**A target formation energy: choosing among crystals of space group I4/mmm**

The task: among 9 crystals of space group I4/mmm, find one with a formation energy of -0.3094 eV/atom, within 0.0200 eV/atom. Each candidate takes an rSCAN calculation in VASP 6.6.1, run one after another. The table below lists the volume per atom of every candidate, taken from earlier calculations.

| candidate | volume per atom (Å³) |
|---|---|
| W2Mo | 15.68 |
| ZrTa2C3 | 11.65 |
| HfNi2Si2 | 13.31 |
| NdAu2Sn2 | 24.50 |
| NdAu2Ge2 | 20.68 |
| Pb3Te2S | 32.14 |
| Sn4PbTe5 | 32.91 |
| NdAu2Si2 | 19.06 |
| Hf3Nb2O10 | 10.56 |

We can use a trend from earlier results: in crystals of space group I4/mmm, a larger volume per atom usually comes with a higher formation energy. First comes Hf3Nb2O10: -3.2952 eV/atom. This lies below the target. A crystal with a larger volume per atom comes next, namely Sn4PbTe5 (32.91 Å³), and the result is -0.3078 eV/atom. This is the crystal we were looking for.